The goal is to find the strain along [1-100] under uniaxial stress at which the transverse strain for ZnO (wurtzite) comes to -0.633 %, within 0.060 %. I ran PBE calculations in SIESTA at several settings. The calculations can only be done at -1.6, -0.8, +0.8 and +1.6 %. Any answer has to come from that set.

First run: -1.6 %, giving 0.535 %. The current value is too high, and a crystal that is stretched in one direction usually shrinks across it. That makes -0.8 % the sensible next step. It gave 0.270 %. Drawing a straight line through the last two results puts the target at roughly +1.93 %. The closest available setting, +1.6 %, gives -0.604 %. That sits within the tolerance of the target, so no further runs are needed. Total: three runs.